Selection by electron affinity among films with (10-10) faces

Target for this search: an electron affinity of 4.192 eV, within 0.080 eV, among 12 films with (10-10) faces. The candidates are calculated one by one with PBEsol in GPAW. All calculations start from geometries relaxed with PBE.

The band gap of each candidate is known from earlier calculations and is listed below.

| candidate | crystal structure | film | band gap (eV) |
|---|---|---|---|
| Zn4SeS3(10-10) | – | 13 Å, Se at the surface | 1.67 |
| Cd3Te2Se(10-10) | – | 12 Å, Se at the surface | 1.08 |
| LuF3(10-10) | P-3m1 | 13.4 Å | 6.60 |
| SiC(10-10) | P6_3mc | 8.0 Å, H-capped | 2.63 |
| ZnSe(10-10) | wurtzite | 3.5 Å | 2.42 |
| Sc2GaN3(10-10) | P-3m1 | 5.5 Å | 2.01 |
| LiCl(10-10) | – | 14 Å, Cl at the surface | 5.67 |
| ScAl2Ga3N6(10-10) | P31m | 9.8 Å | 2.21 |
| CsInI2(10-10) | P-3m1 | 17.9 Å | 2.38 |
| Ga3AlN4(10-10) | – | 11 Å, Al at the surface | 1.65 |
| Si(10-10) | P6_3/mmc | 13.3 Å, H-capped | 0.60 |
| InP(10-10) | wurtzite | 10.9 Å | 1.00 |

Among films with (10-10) faces, a larger band gap has in earlier results mostly gone with a smaller electron affinity, and the selection is made accordingly. First, SiC(10-10) was calculated, giving 2.369 eV. Too low. Following the rule of thumb, InP(10-10) was chosen next for its smaller band gap of 1.00 eV, and it gave 4.159 eV. This identifies the crystal in question, and no further candidates were examined.